Which of 12 crystals that contain gallium has a minimum direct gap of 2.236 eV, within 0.090 eV? We calculate the minimum direct gap for one candidate at a time, with TASK in GPAW 26.7.0. All structures had first been relaxed with a separate method, PBE. For guidance we use the mean atomic mass, which is known for all candidates:

```
candidate    structure  mean atomic mass (u)
GaP           wurtzite                 50.35
Ga2InP3             R3                 57.86
GaN          NiAs type                 41.87
Ga4N3F3             C2                 37.79
GaSb       zinc blende                 95.74
GaN        zinc blende                 41.87
Ga2AsP           P-4m2                 61.34
AlGa2As3          P3m1                 65.20
Ga3SbAs2            Cm                 80.13
GaInSbP           Pmm2                 84.32
Al2GaAsP2         P3m1                 43.43
ZnGa2O4         spinel                 38.40
```

For crystals that contain gallium, earlier results suggest that the minimum direct gap is mostly smaller when the mean atomic mass is higher. We let this guide the search.

The first candidate is GaInSbP, with a minimum direct gap of 0.341 eV.

This lies below the target. A crystal with a lower mean atomic mass comes next, namely GaP (50.35 u), and the result is 2.229 eV.

That matches 2.236 eV closely enough, and we have found our crystal.